The biaxial strain in its plane is varied until the calculated film height of MgPbO2 (single layer) comes within 0.010 Å of 1.654 Å. All runs use PBEsol in Quantum ESPRESSO. The setting can take only the values -3, -1.5, 0, +1.5 and +3 %, and no others are available for calculation.

At 0 %, the first run yields 1.542 Å. The result falls short of the target, but one run does not indicate the direction of change. A second run at +3 % gives 1.443 Å. A straight line through the last two runs reaches the target at about −3.4 %. The nearest available setting, −3 %, gives 1.648 Å. As this is within the tolerance of the target value, no further runs were made. The search required three runs.